# Looking for a target elastic constant C33 among crystals of space group R3m that contain tin

This search goes through 9 crystals of space group R3m that contain tin to find one with an elastic constant C33 of 108.5 GPa, within 20.0 GPa. The elastic constant C33 is calculated for one candidate at a time, using PET-OMat-S+D3(BJ) in UPET 0.3.1.

Here is the volume per atom of each candidate, taken from earlier calculations.

```
candidate    volume per atom (Å³)
ZnSnSe2                    26.856
CdSnS2                     27.366
GeSnAs2                    29.482
SnPbAs2                    33.816
ZrHfNi2Sn2                 18.504
SnSb2Te2Se2                29.018
Hf2AgIrSn2                 21.430
Si7SnC8                    10.923
TiSi8SnC10                 11.069
```

The choice is guided by a trend seen in earlier results for crystals of space group R3m that contain tin: the ones with a larger volume per atom mostly have a lower elastic constant C33.

1. Starting with TiSi8SnC10, we get 477.5 GPa.
2. Too high, so the next candidate should have a larger volume per atom. We take CdSnS2 (27.366 Å³) and get 23.3 GPa.
3. A straight line through the last two results puts the target at a volume per atom of about 24.309 Å³. Of the candidates left, ZnSnSe2 comes nearest (26.856 Å³), and it gives 38.8 GPa.
4. Since that falls short, we go for a smaller volume per atom. Hf2AgIrSn2, with a volume per atom of 21.430 Å³, gives 197.3 GPa.

The search ends here. From the numbers so far and the rule guiding the search, the crystal we want needs a volume per atom somewhere between 21.430 Å³ and 26.856 Å³. None of the candidates still untested falls in that range, so we are stopping. The best we saw was ZnSnSe2, with 38.8 GPa.